# Which biaxial strain in the (001) plane gives SnSiO4 (Cmmm) the wanted volume per atom

The goal is to find the biaxial strain in the (001) plane at which the volume per atom of SnSiO4 (Cmmm) comes to 10.321 Å³, give or take 0.020 Å³. The tool for this is PET-OMat-S, run in UPET. The calculations could be run only at -0.75, 0, +0.75 and +1.5 %.

At 0 %, the first calculation yields 10.218 Å³.

A known effect guides the next step: stretching a crystal usually gives it more volume. The value so far is too low. So the search moves to +1.5 %. That run gives 10.428 Å³.

A linear estimate from the last two runs puts the target near +0.74 %. We run at +0.75 %, the nearest setting. The result is 10.322 Å³.

That is within the tolerance, so the search ends here.